In this exercise we look for the thickness of a film with (11-20) faces at which NbW2CN2 (P-6m2) has a density of states near the Fermi level of 0.365 states/eV per atom, within 0.020 states/eV per atom. The calculations are done with LDA in VASP. In this exercise the calculations can be carried out only at the settings 4.3, 5.8, 7.2 and 8.7 Å, so the answer must be chosen from among these values.

Our first run is made at 4.3 Å, and it gives 0.730 states/eV per atom.

The value from the first run, made at an extreme setting, is too high. Because no setting lies further out on that side, the search must turn toward the others, and the next run, with 5.8 Å, gives 0.492 states/eV per atom.

Since the last step helped but fell short, we go on to 7.2 Å, which gives 0.460 states/eV per atom.

The last step went the right way but not far enough, so we continue further to 8.7 Å. This gives 0.368 states/eV per atom.

That is close enough to 0.365 states/eV per atom to meet the tolerance, and the search is therefore finished.